# Screening crystals that contain zinc for a target Young's modulus

The task is to find, among 11 crystals that contain zinc, a crystal whose Young's modulus is 82.62 GPa within 3.00 GPa. Each candidate is computed in turn with SevenNet-l3i5 in SevenNet 0.13.0. For each candidate, the formation energy from earlier calculations is listed here.

```
candidate     structure  formation energy (eV/atom)
MgSc3ZnAlO8         R3m                      -2.985
Zn2SeO             Cmmm                      -0.940
Ca2ZnCdS4        P4/mmm                      -1.271
MgZnCdSe3          P3m1                      -0.846
Zn3AsP            P-6m2                      -0.157
Zn2GaAgS4        Pmn2_1                      -0.654
ZnCu2GeTe3Se         P1                      -0.237
Zn5CuO6            P3m1                      -1.251
Mg2Zn2Cd2SO5         Cm                      -1.471
Mg2Zn3O5            R3m                      -1.902
Mg3Zn2CdO6         P3m1                      -1.942
```

Since earlier results for crystals that contain zinc show that a higher formation energy mostly comes with a lower Young's modulus, the formation energy serves as a guide. The first candidate is Zn2GaAgS4, whose Young's modulus comes out as 61.36 GPa. Too low, then. Next is Zn5CuO6, whose formation energy of -1.251 eV/atom is lower, and it yields 81.55 GPa. This is the crystal we were looking for, so the search ends.